Matching a target Young's modulus within crystals that contain titanium

This search goes through 14 crystals that contain titanium to find one with a Young's modulus of 40 GPa, within 10 GPa. The Young's modulus is calculated for one candidate at a time, using PET-MAD-S 1.6 in UPET.

From previous calculations, we already know the volume per atom of every candidate. They are listed below.

| candidate | volume per atom (Å³) |
|---|---|
| TiCu4Pt (F-43m) | 12.678 |
| HfTiGe2 (Amm2) | 17.122 |
| Ti3W5 (Im-3m) | 15.980 |
| TiVCN (P4/mmm) | 9.321 |
| TiV2C3 (P-3m1) | 9.341 |
| Ti6NbN7 (R-3m) | 9.707 |
| Ti2Ag5F13 (C2/m) | 13.454 |
| Hf2Ti6CN3 (C2/m) | 13.241 |
| TiZnI6 (R-3) | 33.804 |
| TiWC (P3m1) | 12.447 |
| Ti2Nb2C3N (I4/mmm) | 10.648 |
| Ti3Mo5N8 (Pmm2) | 9.929 |
| TiMoSi2 (Pmmm) | 14.188 |
| TiAl2Cu (P-6m2) | 14.716 |

Among crystals that contain titanium, a larger volume per atom has mostly gone together with a lower Young's modulus in earlier results, which helps guide the choice here.

Our first calculation is for TiMoSi2. The result is 144 GPa. The result is above the target, so we move to a larger volume per atom and try HfTiGe2, at 17.122 Å³. It gives 104 GPa. That is too high. The next candidate, TiZnI6, has a larger volume per atom (33.804 Å³) and gives 33 GPa. With 33 GPa, TiZnI6 is within range of 40 GPa. The search needed three runs.